At which number of layers does the band gap of MoSe2 (R3m) come to 1.59 eV, to within 0.04 eV? This question is addressed through revTPSS calculations carried out in VASP. Before the present calculations, PBE+D3(BJ) had been used to relax the crystal structures. Only the settings 1, 2, 3 and 5 layers are open to calculation in the present work.

The initial run was made at 3 layers and produced 0.91 eV.

The value falls short of the target, but from one run it cannot be told which way to go. A second calculation at 1 layer was carried out for this reason and yielded 1.57 eV.

The tolerance is met, and the search is accordingly closed.